# Matching a wanted band gap within crystals of space group R32

This section looks for a band gap of 2.772 eV, within 0.200 eV, among 12 crystals of space group R32. We compute the band gap of each candidate separately, with PBEsol in VASP.

The formation energy of each candidate is known from earlier calculations. The values are listed below.

```
candidate	formation energy (eV/atom)
MgAl2SnO6	-2.5277
VGaO3	-2.1037
KLiTa2O6	-2.7097
Na3LiTa4O12	-2.7263
YSc3B4O12	-3.1208
In5Sn	0.0073
Co2NiRh3	0.0716
LaFe2PbO6	-1.8990
LaLuAl2O6	-3.4284
Cr6Ge5P	-0.0611
YAl2GaO6	-2.8830
ZnSnO3	-1.6089
```

Among crystals of space group R32, earlier results link a higher formation energy to a smaller band gap in most cases. This guides the search.

First comes VGaO3. Its result is 0.000 eV.

Since the result is too low, YSc3B4O12 comes next. Its formation energy of -3.1208 eV/atom is lower. The calculation gives 4.570 eV.

The last two results suggest, on a straight line, a formation energy of about -2.7206 eV/atom. So Na3LiTa4O12 comes next, with -2.7263 eV/atom. It gives 2.830 eV.

This crystal meets the target of 2.772 eV. No more candidates need testing.